### The maximum zone-centre phonon frequency without LO shift of AlGaBiSb (P3m1) as a function of biaxial strain in the (0001) plane

The aim is to find the biaxial strain in the (0001) plane that brings the maximum zone-centre phonon frequency without LO shift of AlGaBiSb (P3m1) to 302.30 cm⁻¹, within 0.50 cm⁻¹. Each run is a PBE calculation in VASP 6.6.1. For reference, the available settings are -1.5, -0.75, 0, +0.75 and +1.5 %, and no others.

A first run is made at +0.75 %. The result is 297.10 cm⁻¹. The first value falls short of the target. A second run at −0.75 % shows the direction of change and gives 301.37 cm⁻¹. That was a step in the right direction, though too short. At −1.5 %, further along, the result is 303.68 cm⁻¹. No setting meets the target of 302.30 cm⁻¹. The neighbouring settings −1.5 % and −0.75 % give results on either side of it, and both fall outside the tolerance. Of these, −0.75 % comes closest at 301.37 cm⁻¹. Interpolating linearly, the target would be reached at about −1.05 %.